This page records a search among 10 antimony-doped crystals for a change in volume per atom of 3.40 %, with a tolerance of 0.10 %. Each candidate is calculated in turn with PBE in CP2K.

Earlier calculations provide the distance to the site's neighbours for every candidate, shown here.

| candidate | crystal structure | defect | mean distance to neighbours (Å) |
|---|---|---|---|
| TaSi2C3 | P3m1 | Sb-doped, cell of 24 atoms | 2.2069 |
| Al5GaAs3P3 | Cm | Sb-doped, cell of 24 atoms | 2.6024 |
| HfTiSn2S8 | C2/m | Sb-doped, cell of 24 atoms | 2.6272 |
| Si3Ge3N8 | Pm | Sb-doped, cell of 28 atoms | 2.0675 |
| CdTe | Imm2 | Sb-doped, +1% biaxial strain in the (110) plane, cell of 32 atoms | 2.7881 |
| SiSn | P3m1 | Sb-doped, cell of 24 atoms | 2.7389 |
| Si2Ge5Sn | P3m1 | Sb-doped, cell of 32 atoms | 2.6531 |
| Si2Ge3 | Cm | Sb-doped, cell of 30 atoms | 2.6523 |
| HfGeSn2O8 | Cmm2 | Sb-doped, cell of 24 atoms | 2.1503 |
| Ge3TeSeS | Cm | Sb-doped, cell of 24 atoms | 2.7788 |

Among antimony-doped crystals, a larger distance to the site's neighbours has mostly gone with a smaller change in volume per atom in earlier results. We use this to choose the next candidate.

For Sb-doped HfTiSn2S8, the first candidate, the calculated change in volume per atom is 7.28 %.

The result is too high. Choosing a larger distance to the site's neighbours, we take Sb-doped CdTe, whose distance to the site's neighbours is 2.7881 Å, and get 0.06 %.

The linear estimate from the last two results is a distance to the site's neighbours of about 2.7137 Å. The closest remaining candidate is Sb-doped SiSn, at 2.7389 Å, which gives 0.62 %.

Too low, then, so we look for a smaller distance to the site's neighbours and pick Sb-doped Si2Ge3 (2.6523 Å). The result is 2.58 %.

We have stopped the search here. The closest value we found was 2.58 %, for Sb-doped Si2Ge3, whereas the results to date and the guiding rule put the distance to the site's neighbours of the wanted crystal between 2.6272 Å and 2.6523 Å. None of the candidates not yet tried lies within that window.